Selecting from films with (100) faces by surface energy

Calculations with SevenNet-l3i5+D3(BJ) in SevenNet 0.13.0 are used to search 11 films with (100) faces. The target is a surface energy of 1.2 J/m², with a tolerance of 0.1 J/m². One candidate is calculated at a time. Each candidate's mean nearest-neighbour distance is available from earlier calculations. These values appear in the table that follows.

```
candidate,crystal structure,film,mean nearest-neighbour distance (Å)
GaInAsP(100),Pmn2_1,4.1 Å,2.41
RbAuO2(100),Cmcm,9.4 Å,2.22
Ga2O3(100),C2/m,17.9 Å,1.88
AlIn2SbAs2(100),Imm2,4.3 Å,2.60
Mg5TeSe3S(100),Imm2,8.6 Å,2.51
AlGaO3(100),C2/m,17.7 Å,1.81
HfO2(100),Pca2_1,7.9 Å,2.00
Bi2SeO2(100),I4/mmm,7.7 Å,2.34
MgPbO2(100),P4/nmm,4.8 Å,2.06
SiO2(100),rutile,18.9 Å,1.76
RbTlO(100),P4/nmm,5.1 Å,2.36
```

We draw on earlier results for films with (100) faces. In these, a larger mean nearest-neighbour distance usually comes with a lower surface energy. The search is guided accordingly.

1. A first calculation, for Bi2SeO2(100), gives a surface energy of 0.8 J/m².
2. The result lies below the target. We therefore turn to a crystal with a smaller mean nearest-neighbour distance: HfO2(100), at 2.00 Å. Its value is 1.5 J/m².
3. A straight line through the last two results puts the target at a mean nearest-neighbour distance of about 2.15 Å. Of the remaining candidates, RbAuO2(100) comes nearest, at 2.22 Å. It gives 0.3 J/m².
4. A linear estimate from the last two results points to a mean nearest-neighbour distance near 2.06 Å. The closest candidate left is MgPbO2(100), with 2.06 Å. Its value is 1.2 J/m².

The result matches the target of 1.2 J/m². This crystal is the one sought.